To find the biaxial strain in the (10-10) plane at which SrBi2O6 (P-31m) has a density of 6.60 g/cm³ (within 0.02 g/cm³), calculations were run with HSE06 using the unnamed plane-wave code. Calculations exist at 0, +1.5, +3 and +4.5 %. Settings in between were not run.

The search starts at 0 %, where the result is 6.97 g/cm³. The value so far is too high. Since stretching a crystal usually lowers its density, the next run uses +3 %, which gives 6.71 g/cm³. Following a straight line through the two most recent runs, the target would be met at roughly +4.3 %. At +4.5 %, the nearest setting, the result is 6.59 g/cm³. That lies close enough to the target of 6.60 g/cm³, so no further runs are needed.